Tuning the density of BaSn2PbO6 (Amm2) by biaxial strain in the (001) plane

The aim is to find the biaxial strain in the (001) plane at which the density of BaSn2PbO6 (Amm2) reaches 7.642 g/cm³, within 0.020 g/cm³. This is determined by a series of PBE calculations in VASP 6.6.1. Within this study, a crystal can be evaluated at 0, +1, +2 and +3 % only.

The first run, at +2 %, gives 7.549 g/cm³.

The result up to this point is too low. Given that stretching a crystal usually lowers its density, the setting +1 % is examined next. It gives 7.653 g/cm³. This agrees with the target of 7.642 g/cm³ within the tolerance, and the search ends after two runs.